Setting the volume per atom of RbCu4Te3 (P4/mmm): a search over biaxial strain in the (001) plane

Target: a volume per atom of 24.231 Å³ for RbCu4Te3 (P4/mmm), within 0.050 Å³. Variable: biaxial strain in the (001) plane. Method: PET-MAD-S 1.6 in UPET. Runs are available only at 0, +1.5, +3 and +4.5 %.

First run, at 0 %: 23.855 Å³. Stretching a crystal usually gives it more volume. With the value too low, the next run uses +1.5 % and gives 24.104 Å³. Right direction, too short a step. The next run, at +4.5 %, gives 24.536 Å³. The last two runs, joined by a straight line, put the target near +2.4 %. The run at +3 %, the closest setting available, gives 24.337 Å³. No setting meets the tolerance. The target 24.231 Å³ lies between the results of the neighbouring settings +1.5 % and +3 %, but neither is close enough. The closest is +3 %, at 24.337 Å³. Linear interpolation between the two reaches the target at about +2.3 %.